**Pressure and the lattice parameter a of Ge2TeSe (P4/mmm)**

r2SCAN calculations in GPAW locate the pressure that gives Ge2TeSe (P4/mmm) a lattice parameter a of 4.074 Å, within 0.002 Å. The available runs cover 0, 0.5, 1, 1.5 and 2 GPa and no settings in between.

Starting at 0 GPa, the result is 4.097 Å.

The current result is too high, and pressure usually shortens the lattice parameters. The search therefore tries 1 GPa next and obtains 4.074 Å. The result lies within the tolerance, which ends the search after two runs.